The question is which strain along [1-100] under uniaxial stress brings the volume per atom of CaCdPb (P-62m) to 28.25 Å³, within 0.02 Å³. Runs with MACE-MPA-0 in MACE are used to find it. The search is restricted to -1, 0, +1 and +2 %, since runs are possible at these settings alone.

The initial setting is -1 %. It gives 28.20 Å³. The last result was too low. The correction follows from the fact that stretching a crystal usually gives it more volume. The next run was made at +1 %. This gave 28.39 Å³.

The runs at -1 % and +1 % enclose the target. The intermediate setting 0 % gives 28.29 Å³. The target of 28.25 Å³ lies between the results for -1 % and 0 %. These two settings are neighbours among those available. Neither result lies within the tolerance. The closer of the two is 0 %, with 28.29 Å³. A straight line between the two results reaches the target at about -0.4 %.

All runs are collected in the following table. They appear in the order in which they were carried out.

```
strain (%)  volume per atom (Å³)
-1                         28.20
1                          28.39
0                          28.29
```